Search over pressure for BP (wurtzite). Goal: lattice parameter c 5.20 Å ± 0.01 Å. Each run uses PBEsol in VASP. Runs are available only at 0, 4, 8 and 16 GPa.

First run, at 0 GPa: 5.28 Å.

The last result was too high. Given that pressure usually shortens the lattice parameters, 8 GPa is chosen next. It yields 5.20 Å.

The target was 5.20 Å. This result is within tolerance, and the search stops here.